The target is a volume per atom of 17.9 Å³ for Sc2AlP3 (P-6m2). A deviation of up to 0.1 Å³ is acceptable. We change the pressure and calculate with r2SCAN in GPAW. Keep in mind that only a few settings are available. They are 0, 2.5, 5, 7.5 and 10 GPa.

Our starting point is 7.5 GPa. There the calculation gives 17.2 Å³.
The current value is too low. Here the physics helps, since pressure lowers the volume per atom. The next setting is therefore 5 GPa. It gives 17.5 Å³.
Let us use a straight line through the last two results. It suggests about 1.7 GPa. The closest setting we can run is 2.5 GPa. The result there is 17.9 Å³.
We have hit the target within the tolerance. The search is over.